We look for the number of layers that brings the electron affinity of AlCl3 (C2/m) to 2.12 eV. A deviation of 0.01 eV is allowed. The method is r2SCAN+D4, in the unnamed plane-wave code. The choice of setting is limited to 1, 2, 3 and 4 layers.

We begin at 4 layers and get 2.21 eV.

Run one used an end setting and came out too high. That leaves settings on one side only. Next is 3 layers, which gives 2.18 eV.

The direction was right, but the step was too short. So we go on to 1 layer. The result is 1.98 eV.

The results at 1 layer and 3 layers bracket the target. The next run is at 2 layers, which lies in between. It gives 2.12 eV.

That is close enough. The search took four runs.